The aim is to find the biaxial strain in the (001) plane at which the volume per atom of AlIn2SbP2 (Imm2) reaches 25.56 Å³, within 0.04 Å³. This is determined by calculations with PBEsol in GPAW. Only the settings -3, -2, -1 and 0 % can be used for the runs.

The first setting tested was 0 %, giving 26.32 Å³. As the result is too high and stretching a crystal usually gives it more volume, the search was moved accordingly. With −2 %, 25.82 Å³ was obtained. From a straight line through the last two points, the target is expected at approximately −3.0 %, so the nearest available setting, −3 %, was used next, giving 25.55 Å³. The required value of 25.56 Å³ is reproduced within the tolerance. No further settings were tried.